The question for AlN (wurtzite) is at which pressure its minimum direct gap reaches 4.406 eV, within 0.040 eV. We answer it with PW91 calculations in Elk. We did not relax the structures with the same method. They had been relaxed with PBEsol before these calculations. The setup allows runs at 0, 5, 10, 15 and 20 GPa only, and nothing in between.

The search begins at 0 GPa, with a result of 4.213 eV.

The first run already used the setting at the end of the range, and its value came out too low. Only settings on one side remain, so the next run used 5 GPa, which gave 4.412 eV.

This lies close enough to the target value of 4.406 eV, so no further runs are needed.

An interpolation between the runs puts the exact value of 4.406 eV at about 4.85 GPa.